### Selecting from films with (100) faces by ionisation energy

The search covers 12 films with (100) faces, and ends when a candidate with an ionisation energy of 6.50 eV, within 0.08 eV, is found. Each PBEsol calculation is done in Quantum ESPRESSO. The band gap of each candidate, known from earlier calculations, is listed below.

| candidate | crystal structure | film | band gap (eV) |
|---|---|---|---|
| Zn3Te2Se(100) | Imm2 | 4.2 Å | 2.4 |
| ScGaO3(100) | C2/m | 12.5 Å | 3.6 |
| YAlO3(100) | Pnma | 8.0 Å | 3.5 |
| Al2Ga3As5(100) | I-4m2 | 8.0 Å | 1.0 |
| Cd2TeSe(100) | P4/nmm | 8.3 Å | 0.8 |
| VZn2BAs4(100) | I-4 | 5.3 Å | 0.3 |
| GaTlSe2(100) | I4/mcm | 15.9 Å | 0.5 |
| Zn3Hg2Te5(100) | I-4m2 | 8.8 Å | 0.9 |
| Al2AsP(100) | Pmn2_1 | 3.9 Å | 2.0 |
| MgZn4O5(100) | I-4 | 10.8 Å | 1.1 |
| SiGeN2O(100) | P2_1 | 9.6 Å | 2.9 |
| KHF2(100) | I4/mcm | 14.0 Å | 6.9 |

Earlier results for films with (100) faces show that those with a larger band gap mostly have a higher ionisation energy, which guides the choice of candidate.

First, YAlO3(100) is calculated: 6.33 eV. This is too low, so a crystal with a larger band gap is tried next: ScGaO3(100), whose band gap is 3.6 eV. It gives 6.52 eV. This crystal is therefore the one that was looked for, and no further candidates need checking.